Share of Sn replaced by Si needed for a given maximum zone-centre vibration frequency in Sn (diamond)

This entry records a search for the share of Sn replaced by Si at which Sn (diamond) attains a maximum zone-centre vibration frequency of 419.5 cm⁻¹ to within 10.0 cm⁻¹, using PBEsol in VASP. Calculations for this entry are available only at 0, 12.5, 62.5, 75 and 100 %.

At 100 %, the starting point, the calculation yields 508.1 cm⁻¹.

Too high at the extreme setting, so the next run moves inward. At 75 % the result is 452.6 cm⁻¹.

By a linear estimate from the last two runs, the target should lie near 60 %. Using the closest available setting, 62.5 %, gives 423.9 cm⁻¹.

With this the result falls inside the tolerance, so no further runs are needed.